This section finds the strain along [001] under uniaxial stress that gives GeB12C2 (Cm) a density of 3.118 g/cm³, within 0.004 g/cm³. All runs used PET-MAD-S 1.6 as implemented in UPET 0.3.1. Only -2.4, -1.2, 0, +1.2 and +2.4 % are available as settings for the runs.

We started at +2.4 %. This gives 3.064 g/cm³. The current result is too low. Because stretching a crystal usually lowers its density, the search moved to +1.2 %, which gave 3.086 g/cm³. A straight line through the last two runs reaches the target at about -0.5 %. The nearest available setting is 0 %, which gives 3.109 g/cm³. The step was in the right direction but too short. A run at -2.4 % gives 3.150 g/cm³. The target lies between the results at -2.4 % and 0 %. The next run is at -1.2 %, between the two. It gives 3.129 g/cm³. The target of 3.118 g/cm³ lies between the results for -1.2 % and 0 %. These settings are neighbours. Neither result is within the tolerance, so the search ends without a match. The closest result, 3.109 g/cm³, came from 0 %. Interpolating linearly between the two gives about -0.5 %.